I want to know at which biaxial strain in the (0001) plane the volume per atom of SiGe2C (P3m1) comes to 17.27 Å³, within 0.06 Å³. To find out, I run PET-MAD-S 1.6 calculations in UPET. The settings at which I am able to carry out runs are -1.5, 0, +1.5 and +3 %.

I start with a run at −1.5 % and obtain 16.05 Å³. My result is too low at this point. Since stretching a crystal usually gives it more volume, the next setting should be 0 %. It gives 16.44 Å³. Fitting a straight line through the two latest runs, I estimate +3.2 %. At +3 %, the closest setting available, the value is 17.26 Å³. This result lies within the tolerance of the target value, so no further run is needed.